**Volume per atom of Mg2Si (antifluorite) as a function of strain along [111] under uniaxial stress**

We search for the strain along [111] under uniaxial stress that brings the volume per atom of Mg2Si (antifluorite) to 21.93 Å³ within 0.02 Å³, using PBE in SIESTA. We can run calculations only at -1.6, -0.8, 0, +0.8 and +1.6 %.

Starting at 0 %, the result is 21.80 Å³. The current result is too low, and stretching a crystal usually gives it more volume. The search therefore tries +0.8 % next and obtains 21.92 Å³. The result lies within the tolerance, which ends the search after two runs.